Solving for the biaxial strain in the (110) plane at which AlGaNi2 (P4/mmm) reaches a target strain normal to the plane

Task: find the biaxial strain in the (110) plane that brings the strain normal to the plane of AlGaNi2 (P4/mmm) to 3.18 %. The result may deviate by 0.30 %. We compute with PBE in Quantum ESPRESSO. The available settings are -2, -1, +1 and +2 %. No others can be used.

At +2 %, the first run yields −2.67 %. The value so far is too low. We know that a crystal that is stretched in a plane usually gets thinner across it. The next setting is therefore +1 %. It gives −1.37 %. From the last two runs, a straight line gives about −2.5 %. We take −2 %, the nearest setting. It returns 3.16 %. This meets the target. The answer is −2 %, with 3.16 %. The search took three runs.